# Worked example: searching crystals that contain molybdenum for a target formation energy

We are looking for a formation energy of −0.7241 eV/atom, within 0.0600 eV/atom, among 10 crystals that contain molybdenum. The formation energy is calculated for one crystal at a time, with PBEsol in SIESTA. We start from the mean nearest-neighbour distance of the candidates, which earlier calculations provide:

```
candidate,structure,mean nearest-neighbour distance (Å)
Hf3MoC4,Pm-3m,2.2671
Ru3Mo,Pmmm,2.6691
CuAg2Mo2,I4mm,2.6614
ZrMo2,cubic Laves,2.8216
Hf3W2MoN6,P3,2.0816
AlCo2Mo,P4/mmm,2.4768
HfNbMo2N4,P3m1,2.1621
TiMo2SnSe8,C2/m,2.5593
TiV2MoN4,P-3m1,2.0773
TiMo2SnTe8,C2/m,2.7536
```

Among crystals that contain molybdenum, a larger mean nearest-neighbour distance has mostly gone with a higher formation energy in earlier results, which tells us where to look.

First up is HfNbMo2N4, with a result of −1.1572 eV/atom. This is too low, so a crystal with a larger mean nearest-neighbour distance is chosen next: Hf3MoC4, with a mean nearest-neighbour distance of 2.2671 Å. It gives −0.7549 eV/atom. This crystal fits the target, and the search is done.